## Controlling the volume per atom of ScGaO3 (P6_3/mmc) with the biaxial strain in the (11-20) plane

The task is to find the biaxial strain in the (11-20) plane that gives ScGaO3 (P6_3/mmc) a volume per atom of 10.82 Å³ within 0.03 Å³. Each run is an r2SCAN calculation in VASP. Runs are restricted to the following settings: -2.4, -1.2, 0, +1.2 and +2.4 %.

I started at -1.2 %, which gives 10.95 Å³.

So far the value is too high. The next setting follows from the fact that stretching a crystal usually gives it more volume, which points to -2.4 %. Its result is 10.83 Å³.

This is close enough to 10.82 Å³, and the search ends after two runs.